At which pressure does the volume per atom of CoW5 (Cmmm) reach 15.134 Å³, within 0.020 Å³? EAM calculations in LAMMPS answer this. Runs are possible at 0, 2.5, 5 and 7.5 GPa, and at no other setting.

At 0 GPa, the first calculation yields 15.429 Å³. We know that pressure lowers the volume per atom. With the current value too high, this points to 2.5 GPa, which yields 15.286 Å³. The linear estimate from the last two runs points to about 5.2 GPa. We run at 5 GPa, the closest available setting, and obtain 15.148 Å³. The result meets the target 15.134 Å³ within the tolerance, and we stop here after three runs.